Picking a crystal by its minimum optical phonon frequency from crystals of space group C2 that contain phosphorus

Here we have 13 crystals of space group C2 that contain phosphorus, and we look for one with a minimum optical phonon frequency of 221.49 cm⁻¹, within 3.00 cm⁻¹. The minimum optical phonon frequency is calculated for one candidate at a time with PET-MAD-S 1.6 in UPET. Earlier calculations give us the volume per atom of every candidate, listed here:

```
candidate   volume per atom (Å³)
Cd2Pb2Sb3P                 33.78
Nb4AsP3                    16.38
Cd2Ge2AsP3                 23.14
Si3Ge3P8                   19.50
In2AsP                     27.04
Al5As2P3                   21.44
Ga2AsP                     21.49
Al2AsP                     21.70
In5As2P3                   26.76
Cd2Si2AsP3                 21.88
Sc2In2P3F3                 20.43
Ta2Nb2AsP3                 16.25
B5As2P3                    12.42
```

To choose well, we use what earlier results show for crystals of space group C2 that contain phosphorus, namely that a larger volume per atom mostly comes with a lower minimum optical phonon frequency.

We start with In5As2P3. Its minimum optical phonon frequency comes out as 67.46 cm⁻¹. That is too low, so next we try a crystal with a smaller volume per atom: B5As2P3, whose volume per atom is 12.42 Å³. It gives 223.27 cm⁻¹. So this is the crystal we were looking for, and the search stops here after two runs.